We now use MACE and MACE-MPA-0 to find out at what pressure the density of BaSrZr2O6 (R3m) comes to 5.69 g/cm³, allowing a tolerance of 0.03 g/cm³. Only the following settings are available for the runs: 0, 5, 10, 15 and 20 GPa.

We begin at 0 GPa, which gives 5.52 g/cm³. So far the value is too low. Since pressure raises the density, the next setting to try is 5 GPa, which gives 5.70 g/cm³. The result is close enough to the target value of 5.69 g/cm³, so no further runs are needed.